For Ir (fcc), we looked for the share of Ir replaced by Ru at which the bulk modulus was 326.3 GPa, give or take 1.0 GPa. We ran PET-OMAD-S in UPET at one setting after another. We could only run calculations at 0, 25, 50, 75 and 100 %, so we limited the search to these settings.

The first run, at 75 %, gave 329.8 GPa. We were above the target and did not yet know the direction, so we tested 100 %. The result was 326.9 GPa. Since this was close enough to the target of 326.3 GPa, no further runs were needed.